Out of 9 crystals of space group P-3m1, I want one whose maximum zone-centre phonon frequency without LO shift comes to 260 cm⁻¹ within 20 cm⁻¹. The calculations use PET-OMAD-S in UPET, and I do them for one candidate at a time. Earlier calculations give the mean nearest-neighbour distance for each candidate, as follows.

| candidate | mean nearest-neighbour distance (Å) |
|---|---|
| Nb4W5 | 2.730 |
| Na2HgCl3 | 2.841 |
| BaMg2As2 | 2.825 |
| Ta3SiB2 | 2.313 |
| MgPb2S3 | 2.786 |
| LaSc2N3 | 2.324 |
| BaMg2Sb2 | 3.004 |
| BaMg2Bi2 | 3.070 |
| HfTi2C2N | 2.168 |

Earlier results for crystals of space group P-3m1 show that those with a larger mean nearest-neighbour distance mostly have a lower maximum zone-centre phonon frequency without LO shift. This relation guides the choice among the candidates.

1. Starting with Ta3SiB2, I obtain a maximum zone-centre phonon frequency without LO shift of 657 cm⁻¹.
2. That is too high, so the next candidate should have a larger mean nearest-neighbour distance. I chose Na2HgCl3, whose mean nearest-neighbour distance is 2.841 Å. It gives 210 cm⁻¹.
3. From the last two runs, a straight line reaches the target at a mean nearest-neighbour distance of about 2.782 Å. I took MgPb2S3 (2.786 Å), the nearest one left, and got 299 cm⁻¹.
4. A straight line through the last two results puts the target at a mean nearest-neighbour distance of about 2.810 Å. Of the remaining candidates, BaMg2As2 comes nearest (2.825 Å), and it gives 257 cm⁻¹.

That matches the target of 260 cm⁻¹, and the search ends after four runs.